**Matching a required band gap within crystals that contain hafnium**

The band gap of 10 crystals that contain hafnium is calculated one candidate at a time, with revPBE in PySCF, until one reaches 3.8 eV within 0.2 eV. The crystal structures had been relaxed with PBE before these calculations.

The mean atomic mass of each candidate is already known:

| candidate | structure | mean atomic mass (u) |
|---|---|---|
| HfSiSe | P4/nmm | 95 |
| Hf2CN | P4/mmm | 96 |
| HfC | rock salt | 95 |
| HfO2 | fluorite | 70 |
| HfO2 | P4_2/nmc | 70 |
| BaSrHfTiO6 | F-43m | 55 |
| BaSrHf2O6 | Fm-3m | 68 |
| HfN | rock salt | 96 |
| HfPbO3 | cubic perovskite | 87 |
| HfO2 | Pca2_1 | 70 |

For crystals that contain hafnium, earlier results link a higher mean atomic mass to a smaller band gap in most cases. The choice follows this rule.

Hf2CN is calculated first and gives 0.0 eV.

The value lies below the target, so BaSrHf2O6 is chosen for its lower mean atomic mass, 68 u. It yields 3.7 eV.

The target of 3.8 eV is met by BaSrHf2O6, at 3.7 eV, after two runs.